This search goes through 12 crystals that contain selenium for a band gap of 1.248 eV, within 0.060 eV. r2SCAN calculations in VASP 6.6.1 treat one candidate at a time. Atomic positions and cells were first relaxed with PBEsol.

The mean atomic mass of each candidate is already known:

| candidate | mean atomic mass (u) |
|---|---|
| ZnCuSe2 (R3m) | 72 |
| NaInSe2 (R-3m) | 74 |
| GaAgSe2 (P-4m2) | 84 |
| AlInSe3 (P6_3/mmc) | 76 |
| InCuSe2 (Cmmm) | 84 |
| MnSe (R-3m) | 67 |
| Cd6TeSe2S3 (Cm) | 88 |
| Hg3TeSe2 (P3m1) | 148 |
| Mg3Zn4Se4S3 (Imm2) | 53 |
| Ag4Bi4Se7S (R3m) | 116 |
| Y2Mn2Se7 (Fd-3m) | 76 |
| Hg4PbTe4Se (R3m) | 160 |

The choice is guided by earlier results for crystals that contain selenium: where the mean atomic mass is higher, the band gap is mostly smaller.

The search starts with Y2Mn2Se7, which gives 0.000 eV. Since the value is too low, Mg3Zn4Se4S3 is tried next for its lower mean atomic mass of 53 u. It gives 2.514 eV. Linear estimate: a mean atomic mass of about 65 u. Nearest remaining candidate: MnSe, at 67 u. Result: 1.267 eV. This is the crystal that was looked for, so the search ends.